### Search over biaxial strain in the (001) plane for a set minimum direct gap in SiGeO4 (P2_1/c)

For SiGeO4 (P2_1/c), at which biaxial strain in the (001) plane does the minimum direct gap come to 4.743 eV within 0.020 eV? This is settled by HSE06@PBE calculations in GPAW. The geometries used here come from an earlier relaxation with r2SCAN. The set-up allows 0, +0.75, +1.5 and +2.25 % only, so any answer has to come from one of these.

At +0.75 % the calculation returns 4.980 eV. The value is above the target. With only one point the direction is unknown, so we try +1.5 %, which gives 4.864 eV. By a linear estimate the target sits at about +2.28 %, so the next run is at the nearest available setting, +2.25 %. Result: 4.753 eV. That is within the tolerance of the target, so the search stops here after three runs.